The aim of this search is to find the biaxial strain in the (10-10) plane at which the mean nearest-neighbour distance of In2SbP (P3m1) reaches 2.5937 Å, within 0.0020 Å. The question is answered with PBEsol calculations in VASP. The calculations are possible at the settings -3.6, -2.4, -1.2 and 0 % and at no others.

The initial run is made at 0 % and gives 2.6217 Å.

Stretching a crystal usually moves its atoms apart, as is known from physics. With the current value too high, this fixes the side on which the next setting lies, and −2.4 % was therefore run. Its result was 2.5940 Å. This result lies close enough to the target, so no further runs are needed.